For MgZnCd2O4 (P3m1), I searched for the biaxial strain in the (10-10) plane that gives a density of 5.29 g/cm³ within 0.01 g/cm³, using calculations with PBE in SIESTA. My calculations are limited to the settings -2.4, -1.2, 0, +1.2 and +2.4 %.

The first calculation was at 0 %, and the result was 5.34 g/cm³.

The value so far was too high. Since stretching a crystal usually lowers its density, I moved to +1.2 %, which gave 5.29 g/cm³.

That is close enough to the target of 5.29 g/cm³, and the search ended after two runs.